# Screening crystals of space group I4cm that contain oxygen by formation energy

Which of 13 crystals of space group I4cm that contain oxygen had a formation energy of -2.55 eV/atom, within 0.04 eV/atom? We calculated one candidate after another with PBE+U in VASP.

Each candidate's mean atomic mass, known beforehand, is listed here.

| candidate | mean atomic mass (u) |
|---|---|
| MnZn2As2O9 | 34 |
| MnHg2As2O9 | 54 |
| Mg2VP2O9 | 22 |
| Mg2VAs2O9 | 28 |
| Co3P2O9 | 27 |
| SrAl2Fe2O6 | 32 |
| VZn2P2O9 | 28 |
| VCo2P2O9 | 27 |
| VNi2P2O9 | 27 |
| Mn2FeAs2O9 | 33 |
| VZn2As2O9 | 34 |
| Mg2MnAs2O9 | 28 |
| VMn2P2O9 | 26 |

In earlier results for crystals of space group I4cm that contain oxygen, the formation energy was mostly higher when the mean atomic mass was higher. The candidates were chosen with this in mind.

First, Mg2VAs2O9 was calculated and gave -2.31 eV/atom.

This was too high, so the next candidate had a lower mean atomic mass: Mg2VP2O9, at 22 u. It gave -2.89 eV/atom.

A linear estimate from the last two results gave a mean atomic mass of about 26 u. The closest remaining candidate was VMn2P2O9 (26 u), which gave -2.56 eV/atom.

This was the crystal being looked for, and the search ended there.